Which of 10 crystals that contain tantalum has a density of states near the Fermi level of 0.20 states/eV per atom, within a tolerance of 0.03 states/eV per atom? To answer this, the density of states near the Fermi level of individual candidates is calculated in turn with LDA in Quantum ESPRESSO. Prior to these calculations, the crystal structures were relaxed with r2SCAN. The table below gives the mean atomic mass of the candidates, known before the search begins.

```
candidate    structure  mean atomic mass (u)
TaSi              Cmmm                 104.5
Ta2S5             C2/m                  74.6
NaLiTa2Se6        Cmmm                  86.6
Ta2Nb2CN3           Cm                  75.2
TaCoIrRu          Pmmm                 133.3
TaNbIr6          P-6m2                 178.4
Ta2WMoP4          Pmm2                  95.7
TiTa2Nb2Ru5     P4/mmm                 110.1
NaLiTa2S6         Cmmm                  58.4
TaAl5CuMo       P4/mmm                  59.4
```

As earlier results for crystals that contain tantalum show, those with a higher mean atomic mass mostly have a higher density of states near the Fermi level as well, and this relationship informs the order in which candidates are examined.

The first candidate is TaNbIr6, with a density of states near the Fermi level of 0.39 states/eV per atom.

Since the result exceeds the target, the next candidate is chosen with a lower mean atomic mass. This is TaCoIrRu, with a mean atomic mass of 133.3 u, and its calculation yields 0.87 states/eV per atom.

Against the expected tendency, TaCoIrRu takes the value further from the target. Evidently, the mean atomic mass does not determine the outcome on its own. Since the result exceeds the target, the next candidate is chosen with a lower mean atomic mass. This is NaLiTa2S6, with a mean atomic mass of 58.4 u, and its calculation yields 0.21 states/eV per atom.

The result matches the target of 0.20 states/eV per atom within the tolerance, so this crystal is identified as the one sought.